Finding the pressure at which FeNi (P4/mmm) reaches a given density

Consider FeNi (P4/mmm). Calculations with PBEsol in VASP are used to find the pressure at which its density equals 9.245 g/cm³, to within 0.030 g/cm³. We are restricted to the settings 0, 5, 10 and 15 GPa, and no other runs can be performed.

A first calculation at 0 GPa yields 8.844 g/cm³.

At this stage the value is too low. It is known that pressure raises the density, and so the setting 10 GPa should bring the value closer to the target. The run gives 9.237 g/cm³. That is close enough to 9.245 g/cm³ to meet the tolerance, and the search is therefore finished.